Find, with LDA in GPAW 26.7.0, the pressure that gives GaBN2 (Pmm2) a lattice parameter b of 5.96 Å within 0.02 Å. The available settings are 0, 1.5, 3 and 4.5 GPa, and no others.

The first run, at 0 GPa, gives 6.16 Å.

The current value is too high. As pressure usually shortens the lattice parameters, 1.5 GPa is the setting to try next. It gives 5.96 Å.

This matches 5.96 Å within the tolerance. The search ends after two runs.